**Data on Mg5ZnO6 (P31m): biaxial strain in the (10-10) plane and the resulting mean nearest-neighbour distance**

The mean nearest-neighbour distance of Mg5ZnO6 (P31m) is to be brought to 1.982 Å, within 0.001 Å, by adjusting the biaxial strain in the (10-10) plane. Each setting is calculated with PBEsol using VASP 6.6.1. Calculations are available only at the following settings: 0, +1, +2 and +3 %.

A first calculation at 0 % gives 1.971 Å.

Because stretching a crystal usually moves its atoms apart, a value that is too low points the search towards +1 %, where the result is 1.976 Å.

A linear estimate based on the last two runs gives about +2.2 %. Taking the nearest available setting, +2 %, the result is 1.982 Å.

The result agrees with the target of 1.982 Å within the tolerance, so the search stops here.